Target for TiO2 (P6_222): an in-plane stress of −0.8 GPa, within 0.2 GPa. I vary the biaxial strain in the (10-10) plane and calculate each setting with PBE in VASP. My calculations are restricted to -2, -1, +1 and +2 %, so the answer has to come from those runs.

The first setting I try is +1 %. Result: 0.9 GPa. The last result is too high, and more stretching needs more tensile stress. I therefore chose −2 % as the next setting. Result: −1.7 GPa. Taking the last two points as a straight line puts the target at roughly −1.0 %, so I go to −1 %, the nearest setting. It gives −0.9 GPa. That is within the tolerance. At −1 % the value is −0.9 GPa, reached after three runs.